# Searching crystals of space group Pmn2_1 for a wanted mean nearest-neighbour distance

Among 12 crystals of space group Pmn2_1, we are looking for one whose mean nearest-neighbour distance is 1.96 Å, to within 0.02 Å. Each candidate is calculated in turn with MACE-MPA-0 in MACE.

The table below lists the mean atomic mass of each candidate, which is already known.

| candidate | mean atomic mass (u) |
|---|---|
| InAlN2 | 42.45 |
| HfTiO4 | 48.39 |
| GeSn2C | 80.52 |
| Mn2PtRuSb2 | 108.26 |
| CoNiGe2 | 65.72 |
| CoCuSi2 | 44.66 |
| ZrTaIr2Si2 | 118.80 |
| GaInAs2 | 83.60 |
| HfNbO4 | 55.90 |
| Sc2SnPbO6 | 51.18 |
| In2AsN | 79.64 |
| CoAuSi2 | 78.02 |

Among crystals of space group Pmn2_1, a higher mean atomic mass usually goes with a larger mean nearest-neighbour distance, according to earlier results. This helps us decide which candidate to try next.

We begin with CoAuSi2, which gives 2.35 Å.

That is too high, so next we take a crystal with a lower mean atomic mass: InAlN2, whose mean atomic mass is 42.45 u. It gives 1.96 Å.

That makes this crystal the one we wanted, and the search is done.